## BaInP (I4_1md): setting the volume per atom by pressure

The aim is to find the pressure at which the volume per atom of BaInP (I4_1md) reaches 26.656 Å³, to within 0.100 Å³. Calculations with LDA in SIESTA 5.4.2 are used for this. Calculations are restricted to 0, 1.5, 3 and 4.5 GPa, with no values in between.

The search starts at 0 GPa, which gives 28.347 Å³. So far the value is too high. It is known that pressure lowers the volume per atom. Accordingly, 1.5 GPa is tried next and gives 27.379 Å³.

A linear estimate from the last two runs puts the target near 2.6 GPa. The closest setting available, 3 GPa, gives 26.615 Å³. That meets the target of 26.656 Å³ within the tolerance, and the search stops after three runs.